# Matching a target maximum zone-centre phonon frequency without LO shift within a set of crystals of space group P4/mmm

The task is to pick out, from 12 crystals of space group P4/mmm, one that has a maximum zone-centre phonon frequency without LO shift of 311 cm⁻¹ within 20 cm⁻¹. We calculate the maximum zone-centre phonon frequency without LO shift for a single candidate at a time with MACE-MPA-0+D3(BJ), run in MACE. Before we start, it helps to look at what earlier calculations tell us. The following table gives the bulk modulus for each candidate.

| candidate | bulk modulus (GPa) |
|---|---|
| NaLaZr2O6 | 171.62 |
| BaSr2Hf3O9 | 167.79 |
| Cs2TaNbO6 | 170.06 |
| HfAl2PbO6 | 177.61 |
| Ba2HfTiO6 | 169.73 |
| BaSrSO | 54.56 |
| TiPbSeO2 | 108.43 |
| Sr6SnPbO2 | 48.69 |
| Yb2SO | 107.71 |
| KLaSn2O6 | 158.28 |
| BaSrSeO | 48.22 |
| LiAgCl2 | 39.96 |

Earlier results for crystals of space group P4/mmm show that those with a higher bulk modulus mostly have a higher maximum zone-centre phonon frequency without LO shift as well, and we can use this to guide our choice.

The first candidate is HfAl2PbO6, and the calculation gives a maximum zone-centre phonon frequency without LO shift of 860 cm⁻¹.

The result is too high. Following our rule, we turn to BaSrSO, which has a lower bulk modulus of 54.56 GPa, and obtain 228 cm⁻¹.

The result is too low. Following our rule, we turn to TiPbSeO2, which has a higher bulk modulus of 108.43 GPa, and obtain 346 cm⁻¹.

A linear estimate from the last two results gives a bulk modulus of about 92.45 GPa. The closest remaining candidate is Yb2SO, at 107.71 GPa. The result is 321 cm⁻¹.

With this result we have found the crystal we were after, and no further calculations are needed. In total, the search for 311 cm⁻¹ took four runs.